This section determines, by calculation with HSE06 in VASP 6.6.1, the biaxial strain in the (100) plane that gives AlWO4 (C2/m) a density of 7.479 g/cm³ to within 0.010 g/cm³. At settings other than 0, +1, +2 and +3 %, no runs could be done.

A first run is made at +1 %. It gives 7.628 g/cm³. It is known that stretching a crystal usually lowers its density. With the current value too high, the search therefore moves to +3 %, where the result is 7.476 g/cm³. The result therefore agrees with the target of 7.479 g/cm³ within the tolerance, and no further run is needed. A value of exactly 7.479 g/cm³ corresponds, by interpolation, to about +2.96 %.